Which of 11 crystals that contain tin has a band gap of 1.432 eV, within 0.100 eV, is determined by calculating the band gap for one candidate at a time with SCAN in VASP 6.6.1. Before these calculations, the structures were relaxed with PBE.

The mean atomic mass is already known for each candidate and is listed below.

| candidate | mean atomic mass (u) |
|---|---|
| Cu3AuSn4 (P2/m) | 108 |
| SiGe2SnO8 (Pmmm) | 35 |
| Cs4CaSn2PbBr12 (I4/mmm) | 99 |
| Ge2SnO6 (C222) | 40 |
| BeSnAs2 (R3m) | 69 |
| Mg6ZnSnSe8 (C2/m) | 60 |
| Si2GeSn (P3m1) | 62 |
| RuSnPb2O6 (P4/mmm) | 73 |
| Sr2TiSnO6 (I4/m) | 44 |
| Sn2TeS (P4/mmm) | 99 |
| Ni2CuSn (Heusler) | 75 |

Among crystals that contain tin, a higher mean atomic mass has mostly gone with a smaller band gap in earlier results. The choice of candidate is guided by this.

The first candidate is Sr2TiSnO6, with a calculated band gap of 3.287 eV. As the last value lies above the target, Ni2CuSn, with a higher mean atomic mass of 75 u, follows. It yields 0.000 eV. A lower mean atomic mass is sought because the last value is too low. The candidate Mg6ZnSnSe8 (60 u) is taken and gives 0.584 eV. In total, three runs were made. According to the results and the rule of the search, the mean atomic mass of the wanted crystal should lie between 44 u and 60 u. Since no untried candidate has a value in that range, the search is stopped. The nearest result was that of Mg6ZnSnSe8, 0.584 eV.